# Search over biaxial strain in the (0001) plane for a target mean nearest-neighbour distance in GaSb (wurtzite)

The question here is at which biaxial strain in the (0001) plane the mean nearest-neighbour distance of GaSb (wurtzite) reaches 2.6647 Å, within 0.0010 Å. We answer it with calculations using PBEsol in VASP 6.6.1. Results can be looked up for the settings 0, +1.2, +2.4 and +3.6 %, but not for any intermediate setting.

Starting at +1.2 %, we obtain 2.6589 Å. We know that stretching a crystal usually moves its atoms apart. With the value too low, the next run uses +2.4 % and gives 2.6643 Å. With this result the target of 2.6647 Å is met, and the search ends.